This section determines the share of Ge replaced by Si that brings the lattice parameter a of VMoGe4 (Cmme) to 4.501 Å within 0.009 Å. The calculations use r2SCAN in the unnamed code. We can run the calculation only at 0, 25, 50, 87.5 and 100 %.

The first run, at 50 %, gives 4.566 Å.

We are above the target but cannot yet tell which way to move, so we calculate at 87.5 % as well. This gives 4.499 Å. Here the result reaches the target of 4.501 Å within the tolerance, and the search ends.